The question here concerns Zr5Te4 (I4/m): what biaxial strain in the (001) plane brings its density to 7.644 g/cm³, give or take 0.020 g/cm³? Calculations with PBEsol, carried out in GPAW, provide the answer. The calculations, however, can only be carried out at -4.5, -3, -1.5 and 0 %, and at no other settings.

Starting at 0 %, we obtain 7.378 g/cm³. The result up to this point is too low. It is known that stretching a crystal usually lowers its density, so the setting has to be shifted accordingly, and with -3 % the calculation gives 7.657 g/cm³. With this result inside the tolerance, the search stops, having taken two runs in total. If we interpolate between the calculated points, the value of exactly 7.644 g/cm³ corresponds to roughly -2.86 %.